The shear strain between [11-20] and [1-100] at which the band gap of Zn6CdHgS8 (P3m1) reaches 0.770 eV, within 0.008 eV, is sought by calculations with PBEsol in GPAW 26.7.0. Calculations can be carried out at 0, +2.25, +4.5 and +6.75 % and at no other settings.

A first run is made at 0 % and gives 0.836 eV. +2.25 % was chosen next and gave 0.796 eV. It was selected because the first run, made at an extreme setting, gave a value that was too high, which leaves only the settings on one side. The last two runs, joined by a straight line, point to about +3.7 %. The nearest setting that can be used is +4.5 %, where 0.754 eV is found. No setting gives a result within the tolerance. The target of 0.770 eV lies between the results for the neighbouring settings +2.25 % and +4.5 %, but neither is close enough. The closest is +4.5 %, with 0.754 eV. A straight line between the two results reaches 0.770 eV at about +3.6 %.